### Picking one of the films with (110) faces by its ionisation energy

The question here is which of 13 films with (110) faces has an ionisation energy of 5.19 eV, within 0.10 eV, where the ionisation energy is calculated with SCAN in VASP one candidate at a time. These calculations start from structures that had already been relaxed with r2SCAN.

From previous calculations we already know the band gap of each candidate. These values are listed here.

| candidate | crystal structure | film | band gap (eV) |
|---|---|---|---|
| AlP(110) | zinc blende | 17.4 Å | 1.5 |
| CdGeAs2(110) | I-42d | 8.6 Å | 0.7 |
| SiC(110) | zinc blende | 4.6 Å, H-capped | 3.1 |
| SrCl2(110) | fluorite | 7.3 Å | 5.1 |
| Si2N2O(110) | Cmc2_1 | 18.9 Å | 4.3 |
| YN(110) | rock salt | 10.3 Å | 0.9 |
| HgSe(110) | zinc blende | 8.7 Å | 0.7 |
| TlCuSe2(110) | I-42d | 8.3 Å | 0.3 |
| CuInS2(110) | I-42d | 7.8 Å | 0.9 |
| BaSe(110) | rock salt | 13.9 Å | 2.1 |
| Si3Ge(110) | Pmma | 6.9 Å, H-capped | 2.1 |
| SiGeO4(110) | C222_1 | 15.0 Å | 4.9 |
| SrCaOsH6(110) | F-43m | 10.4 Å | 2.3 |

To pick candidates, we rely on what earlier results for films with (110) faces show: those with a larger band gap mostly also have a higher ionisation energy.

Starting with TlCuSe2(110), the ionisation energy is 5.06 eV.

Below target. The next choice is CdGeAs2(110), with a larger band gap of 0.7 eV. Its result is 5.18 eV.

This crystal meets the tolerance, and the search closes after two runs.